## Films with (11-20) faces: search by surface energy

This search goes through 11 films with (11-20) faces until one reaches a surface energy of 0.82 J/m² within 0.06 J/m². Calculations use PBE in the unnamed plane-wave code, one candidate at a time.

The mean nearest-neighbour distance of each candidate is known from earlier calculations:

| candidate | crystal structure | film | mean nearest-neighbour distance (Å) |
|---|---|---|---|
| GaInSe3(11-20) | R3c | 10.2 Å | 2.464 |
| TaNbCN(11-20) | R3m | 4.7 Å | 2.144 |
| TaSi2SnC2(11-20) | P3m1 | 4.7 Å | 2.003 |
| LaErO3(11-20) | P3m1 | 3.8 Å | 2.171 |
| Ga2O3(11-20) | R-3 | 10.2 Å | 1.855 |
| CaClF(11-20) | P6_3/mmc | 5.9 Å | 2.374 |
| Al2Ga2SbAs3(11-20) | R3m | 6.2 Å | 2.497 |
| AlGaIn2P4(11-20) | P3m1 | 8.1 Å | 2.418 |
| Zr2SnC(11-20) | P6_3/mmc | 6.8 Å | 2.402 |
| GaInN2(11-20) | R3m | 10.2 Å | 1.980 |
| Y2ScAlO6(11-20) | P-6m2 | 7.1 Å | 1.976 |

Earlier results for films with (11-20) faces show that those with a larger mean nearest-neighbour distance mostly have a lower surface energy. This guides the choice of the next candidate. The first candidate is AlGaIn2P4(11-20), with a surface energy of 0.54 J/m². That is too low, so a crystal with a smaller mean nearest-neighbour distance comes next: CaClF(11-20), with a mean nearest-neighbour distance of 2.374 Å. It gives 0.50 J/m². The result for CaClF(11-20) moved away from the target, against the rule of thumb, so the mean nearest-neighbour distance is not all that counts. Since the value is too low, we choose TaNbCN(11-20), whose mean nearest-neighbour distance is smaller at 2.144 Å. The result is 2.79 J/m². The result is above the target. We move to a larger mean nearest-neighbour distance and try LaErO3(11-20) (2.171 Å), which gives 0.85 J/m². This crystal matches the target of 0.82 J/m², and the search ends after four runs.